### Rh (fcc): reaching a target Drude plasma energy by varying the biaxial strain in the (001) plane

Using SIESTA 5.4.2 with PW91, we search for the biaxial strain in the (001) plane at which the Drude plasma energy of Rh (fcc) equals 10.21 eV to within 0.01 eV. The crystal structures used here had been relaxed beforehand with PBEsol. Only the following settings can be computed: -1.6, -0.8, 0, +0.8 and +1.6 %.

The first run, at -1.6 %, gives 10.42 eV.

Too high at the first, end-of-range setting. That leaves settings on one side only. The next, 0 %, gives 10.21 eV.

With this, the target of 10.21 eV is met within the tolerance, and we stop.